The aim is to identify, among 13 crystals of four elements, one whose minimum direct gap equals 0.7 eV within 0.1 eV. Each candidate is calculated separately in GPAW using PBE+U. Relaxation of the crystal structures had been carried out beforehand with PBEsol. The values of the mean atomic mass, known beforehand for all candidates, are given in the table below.

```
candidate   structure  mean atomic mass (u)
ScAlBi2O6          R3                    59
CsLiNiF6        F-43m                    35
CsKNiF6         F-43m                    38
NaTa2AgO6          R3                    59
CaZrCo2O6         R32                    35
SrZnTeO          Cmcm                    74
Cu2PtWO6          R-3                    60
ScIn2Cu3O6       C2/m                    47
Ga3InCu4O8      P-3m1                    44
GaInCu2O4        P2/m                    47
ScCuW2O8           P2                    50
Mg2GeSnO6          R3                    34
LaLuV2O8        I-4m2                    45
```

Among crystals of four elements, earlier results indicate that a higher mean atomic mass mostly goes with a smaller minimum direct gap. The choice of candidates follows this trend.

Calculated first, Ga3InCu4O8 gives a minimum direct gap of 1.8 eV.

Too high, so ScAlBi2O6 is tried next, with a higher mean atomic mass of 59 u. Its result is 3.0 eV.

The result for ScAlBi2O6 moved away from the target, contrary to the rule of thumb, which shows that the mean atomic mass alone does not decide the outcome. The search continues. With the value too high, SrZnTeO is chosen next for its higher mean atomic mass of 74 u. The calculation returns 0.7 eV.

This is close enough to the target of 0.7 eV, and the search concludes with this crystal after three runs.